**Finding the pressure that gives Tc (hcp) the wanted density**

For Tc (hcp), I want to know at which pressure the density equals 11.705 g/cm³ to within 0.030 g/cm³. I run VASP 6.6.1 with PBEsol at a series of settings to find out. I have set up calculations at 0, 5, 10 and 20 GPa only. Settings between these values are not possible.

At 10 GPa I get 11.979 g/cm³. The value so far was too high. Since pressure raises the density, I moved to 0 GPa, on the side this points to, and obtained 11.643 g/cm³. With the target bracketed by 0 GPa and 10 GPa, I chose 5 GPa between them. The result is 11.815 g/cm³. No setting meets the tolerance. The target of 11.705 g/cm³ lies between the results for 0 GPa and 5 GPa, which are neighbours among the available settings, but neither result is close enough. The closer of the two is 0 GPa, at 11.643 g/cm³. A straight line between the two results reaches the target at about 1.8 GPa.